This search looks for the biaxial strain in the (100) plane at which the density of Ga5Bi3P2 (Imm2) equals 6.56 g/cm³, to within 0.02 g/cm³. All runs are done with PBE in VASP. Only -4.5, -3, -1.5 and 0 % are possible as settings for the runs.

The first setting is 0 %, and it gives 6.20 g/cm³. So far the result is too low. It is known that stretching a crystal usually lowers its density. This points to −3 % as the next setting, which gives 6.45 g/cm³. A straight line through the last two runs reaches the target at about −4.3 %. The nearest available setting is −4.5 %, which gives 6.57 g/cm³. This result is close enough to the target, so no further run is needed.